Screening of crystals of space group Pm-3m for a target density

Which of 17 crystals of space group Pm-3m has a density of 2.177 g/cm³, within 0.400 g/cm³, is determined by calculating the density for one candidate at a time with BLYP in VASP 6.6.1. Values of mean atomic mass, already known, are tabulated for the candidates below.

```
candidate  mean atomic mass (u)
Pd                          106
Cd                          112
Bi                          209
Cu                           64
Ti3AlC                       37
Ca                           40
Rh                          103
Sb                          122
Cr                           52
Ni                           59
Pb                          207
Ba                          137
Lu                          175
Al                           27
Hf                          178
Ir                          192
Tl                          204
```

A trend is known from earlier results for crystals of space group Pm-3m: a higher mean atomic mass mostly goes with a higher density. It is applied here to guide the choice. The density of Cr, taken first, comes out as 6.507 g/cm³. With the result too high, Al is calculated next, as its mean atomic mass of 27 u is lower. The value obtained is 2.067 g/cm³. The crystal sought is thereby found, and no further candidates are examined.